**Finding the biaxial strain in the (001) plane that gives Ge4Te3S (Pm) a set volume per atom**

The biaxial strain in the (001) plane is sought at which the volume per atom of Ge4Te3S (Pm) comes to 26.826 Å³ (tolerance 0.060 Å³). Method: rev-vdW-DF2 in Quantum ESPRESSO. The search is restricted to the settings 0, +0.75, +1.5 and +2.25 %.

The run at 0 % comes out at 26.441 Å³. Value too low. Since stretching a crystal usually gives it more volume, next: +1.5 %, giving 27.217 Å³. A linear estimate puts the target at about +0.74 %, so +0.75 % is next and gives 26.829 Å³. The result is close enough to 26.826 Å³, so the search is complete after three runs.